Our goal was a lattice parameter c of 6.7432 Å, within 0.0040 Å, for TaNO (C2/m). The question was which share of Ta replaced by Nb gave this, and we found out by calculation with vdW-DF-cx in SIESTA. We restricted ourselves to 0, 25, 75 and 100 %, because no calculations could be carried out at any other setting.

The first run, at 0 %, gave 6.7112 Å.

We had started at one end of the range, and the result there was already too low. Because no setting lay further out on that side, the search could only continue in the other direction. The next run used 75 % and returned 6.7357 Å.

We drew a straight line through the last two results. It crossed the target at about 98 %, so we ran the nearest available setting, 100 %, and got 6.7539 Å.

Neither 75 % nor 100 % gave a result within the tolerance, although the target of 6.7432 Å fell between them, and no setting lay between these two. The best we could do was 75 %, at 6.7357 Å. Drawing a straight line between the two results, we estimated that the target would be reached at about 85 %.